Which of 15 crystals of three elements has a minimum direct gap of 0.546 eV, within 0.070 eV? The minimum direct gap is calculated for one candidate at a time with WC in FLEUR MaX-R8.1. The crystal structures had been relaxed beforehand with r2SCAN. For all candidates, the mean atomic mass is available in advance, as follows.

| candidate | structure | mean atomic mass (u) |
|---|---|---|
| KNbO3 | R-3 | 36.0 |
| ZrCdN2 | P3m1 | 57.9 |
| Pb4Se3S | P4/mmm | 137.2 |
| CsSnBr3 | cubic perovskite | 98.3 |
| TiAl2Ru | F-43m | 50.7 |
| MgZn2O3 | P6_3mc | 33.8 |
| GaTlTe2 | I4/mcm | 132.3 |
| LiZnAs | half-Heusler | 49.1 |
| HfGeO4 | R-3m | 52.5 |
| CdZnS2 | P3m1 | 60.5 |
| Cs2PdI6 | I4/mmm | 126.0 |
| Ag2HgI4 | I-4 | 132.0 |
| CaTiO3 | Imma | 27.2 |
| Lu2CdS4 | spinel | 84.4 |
| NaTaN2 | R-3m | 58.0 |

In earlier results for crystals of three elements, the mean atomic mass and the minimum direct gap mostly move in opposite directions, so that a higher mean atomic mass tends to accompany a smaller minimum direct gap. This informs the choice of candidate.

The first result, for Ag2HgI4, is 1.132 eV. The last value being too high, Pb4Se3S follows, with a higher mean atomic mass of 137.2 u. It returns 0.240 eV. The result is too low, so a crystal with a lower mean atomic mass is taken next: GaTlTe2, with a mean atomic mass of 132.3 u. It gives 0.482 eV. With this result inside the tolerance, the crystal is identified and the search stops.